# A worked search: the density of crystals that contain nitrogen

Which of 11 crystals that contain nitrogen had a density of 8.0 g/cm³, within 0.2 g/cm³? To find out, we calculated the density of one candidate at a time, using PET-OMat-S+D3(BJ) in UPET 0.3.1. The table below lists the mean atomic mass of each candidate, which was already known before the search.

| candidate | structure | mean atomic mass (u) |
|---|---|---|
| GaIn2B3P3N3 | P31m | 39 |
| Al4PN3 | P-6m2 | 23 |
| Si5GeN8 | I-4 | 23 |
| ScN | WC type | 29 |
| Si3C3N8 | R3 | 17 |
| Y2ScAlN4 | P2/m | 38 |
| H6CNF | R3m | 6 |
| Hf4GeSnN8 | Pm | 73 |
| Sc3AlGaN5 | I4mm | 30 |
| Y2ScInN4 | R3m | 49 |
| YN | rock salt | 51 |

From earlier results we knew that, for crystals that contain nitrogen, the density mostly rose with the mean atomic mass. So when we needed a higher density, we looked at candidates with a higher mean atomic mass.

As the first candidate we took Si3C3N8. The result was 3.1 g/cm³. The result was below the target. We therefore picked Hf4GeSnN8, with a higher mean atomic mass of 73 u, and got 8.0 g/cm³. This crystal met the target of 8.0 g/cm³ within the tolerance, so we stopped.